The aim is to find the pressure at which the volume per atom of Ti2ZnSn (Pmmm) reaches 16.717 Å³, within 0.040 Å³. This is determined with r2SCAN+rVV10 calculations in the unnamed plane-wave code. Runs are available at 0, 1.5, 3, 4.5 and 6 GPa and at no intermediate or further settings.

The first run, at 0 GPa, gives 16.949 Å³. The result so far is too high. Since pressure lowers the volume per atom, the next run used 1.5 GPa, which gave 16.741 Å³. Since this is close enough to 16.717 Å³, the search is complete.